We look for the pressure that brings the density of B2AsN (P-4m2) to 5.08 g/cm³, within 0.01 g/cm³, using LDA calculations in Quantum ESPRESSO. Each candidate setting must come from this list: 0, 3, 6 and 9 GPa.

The first run, at 0 GPa, gives 4.95 g/cm³. The value so far is too low. Since pressure raises the density, the next run moves to 6 GPa, which gives 5.08 g/cm³. The value of 5.08 g/cm³ at 6 GPa meets the target, so we stop here, after two runs.